We search 10 crystals of space group Fm-3m for an elastic constant C12 of 140.6 GPa, with a tolerance of 4.0 GPa, calculating one candidate at a time with SevenNet-l3i5 in SevenNet 0.13.0.

From previous calculations we already know the volume per atom of each candidate. These values are collected in the following table.

```
candidate  volume per atom (Å³)
Ba2ScZrO6                  15.2
Ba2ScTiO6                  14.0
CaAsO3                     12.0
Y6Al2O                     24.3
AuPt7                      16.0
Ba2ScHfO6                  14.9
Sc6In2O                    20.2
Zn6WO8                     11.1
Ca3Ga                      30.0
Sr2NbAlO6                  12.2
```

To guide the choice, we rely on earlier results for crystals of space group Fm-3m: where the volume per atom is larger, the elastic constant C12 is mostly lower.

The search begins with Ba2ScZrO6, for which the result is 80.9 GPa. This is too low, so the next candidate should have a smaller volume per atom: Zn6WO8, with 11.1 Å³. It gives 141.5 GPa. As this falls within the tolerance, the search ends with this crystal, after two runs in total.